This search targets a maximum zone-centre phonon frequency without LO shift of 754 cm⁻¹, within 20 cm⁻¹, among 11 crystals of space group I-4. Each candidate is calculated separately with PET-OMAD-S in UPET. Previous calculations provide the following values of mean nearest-neighbour distance for the candidates:

```
candidate	mean nearest-neighbour distance (Å)
InTlCu2Se4	2.4550
ZnAg2GeTe4	2.6572
ZnGa2Se4	2.4269
Li2CdSiTe4	2.6142
ZnAg2SnS4	2.3829
ZnGa2Te4	2.6362
GaCu2BS4	2.0638
In2CdTe4	2.8108
SiGe2SnN4	1.9341
CaAl2Se4	2.4709
ZnGa2S4	2.2910
```

Earlier results for crystals of space group I-4 show that a larger mean nearest-neighbour distance mostly goes with a lower maximum zone-centre phonon frequency without LO shift, which guides the choice of candidates. For GaCu2BS4, the first candidate, the maximum zone-centre phonon frequency without LO shift comes out as 610 cm⁻¹. Too low: the next candidate needs a smaller mean nearest-neighbour distance. SiGe2SnN4, at 1.9341 Å, yields 765 cm⁻¹. The search concludes with this crystal, which matches the target.